The goal is a volume per atom of 12.732 Å³ for CoNi3Ge4 (Pm), within 0.020 Å³. We change the biaxial strain in the (001) plane and calculate the volume per atom with PBEsol, using SIESTA. Only the settings -3.6, -2.4, -1.2 and 0 % can be used for the runs.

We start at 0 %. The result is 13.050 Å³.

With -2.4 % we get 12.805 Å³. We chose this setting because the last value was too high and stretching a crystal usually gives it more volume.

From the last two runs, a straight line points to about -3.1 %. We use -3.6 %, the nearest available setting. The result is 12.720 Å³.

We are close enough to 12.732 Å³ now, so we stop. In total we made three runs.